Finding a crystal with a wanted ionisation energy among films with (11-20) faces

Which of the 10 films with (11-20) faces reaches an ionisation energy of 4.87 eV, within 0.07 eV? We answer this by calculating candidates one at a time with PBEsol in Quantum ESPRESSO 7.5. We did not relax the structures with the same method. They had been relaxed with PBE before these calculations. For each candidate, the band gap is known from previous calculations, as listed below.

| candidate | crystal structure | film | band gap (eV) |
|---|---|---|---|
| BN(11-20) | wurtzite | 3.8 Å | 2.116 |
| ZnHg4S5(11-20) | R3m | 8.3 Å | 0.875 |
| Na2BrCl(11-20) | R-3m | 10.4 Å | 3.801 |
| Sr4N2ClF(11-20) | – | 8 Å, Cl at the surface | 0.772 |
| ScInN2(11-20) | R-3m | 9.9 Å | 0.384 |
| Y2O3(11-20) | P-3m1 | 7.3 Å | 2.792 |
| ZnCdTe2(11-20) | P3m1 | 9.0 Å | 1.668 |
| Li2ZnCdP2(11-20) | R3m | 8.4 Å | 1.036 |
| MgHgTeSe(11-20) | R3m | 13.5 Å | 0.945 |
| AlAs(11-20) | wurtzite | 4.0 Å | 1.976 |

Among films with (11-20) faces, a larger band gap has mostly gone together with a higher ionisation energy in earlier results. That trend helps decide which candidate to try next.

The search begins with Sr4N2ClF(11-20), with an ionisation energy of 2.55 eV.

Too low. We therefore moved to a larger band gap and took Y2O3(11-20), with 2.792 eV. It yields 4.43 eV.

The target lies higher, so we went to a crystal with a larger band gap: Na2BrCl(11-20), at 3.801 eV, which gives 6.04 eV.

The search has ended without a match. Taken together, the results so far and the rule that guided the search place the wanted crystal at band gap between 2.792 eV and 3.801 eV, but none of the untried candidates falls in that range. The nearest result came from Y2O3(11-20), at 4.43 eV.